Crystals of space group R-3: finding a match for a target volume per atom

Out of 12 crystals of space group R-3, which one has a volume per atom of 15.96 Å³, within 0.40 Å³? We calculate volume per atom one candidate at a time with LDA in GPAW 26.7.0.

The table below gives the mean atomic mass for all candidates, known in advance.

```
candidate  mean atomic mass (u)
MgGeS3                    38.62
MgGeSe3                   66.77
Al6Cu                     32.21
Al6Ag                     38.54
MgGeO3                    28.99
HfSnO3                    69.04
GaInO3                    46.51
SiGe3O8                   31.16
CdPtH6                    39.19
Ga2O3                     37.49
La2YAlO6                  48.97
Li2NbSbO6                 32.45
```

So to pick the next candidate, we lean on what earlier results show for crystals of space group R-3: those with a higher mean atomic mass mostly have a larger volume per atom.

We begin with MgGeS3 and get a volume per atom of 18.34 Å³. Too high. Next is SiGe3O8, whose mean atomic mass is lower at 31.16 u, and it gives 8.19 Å³. A straight line through the last two results puts the target at a mean atomic mass of about 36.87 u. The closest remaining candidate is Ga2O3, at 37.49 u, and it gives 10.19 Å³. Too low. Next is Al6Ag, whose mean atomic mass is higher at 38.54 u, and it gives 15.94 Å³. This crystal fits, and the search ends after four runs.